# CsCdI2Br (Pmmm): adjusting strain along [010] under uniaxial stress to reach a given mean nearest-neighbour distance

Using VASP 6.6.1 at the PBEsol level, we searched for the strain along [010] under uniaxial stress giving CsCdI2Br (Pmmm) a mean nearest-neighbour distance of 3.089 Å, within 0.001 Å. Only -1.2, 0, +1.2 and +2.4 % can be used as settings for the runs.

Starting at +2.4 %, we obtain 3.096 Å.

So far the result is too high, and stretching a crystal usually moves its atoms apart. That points to 0 %, which gives 3.083 Å.

Drawing a straight line through the last two results suggests about +1.1 %. The nearest setting we can use is +1.2 %, giving 3.089 Å.

That meets the tolerance, and the search finishes after three runs.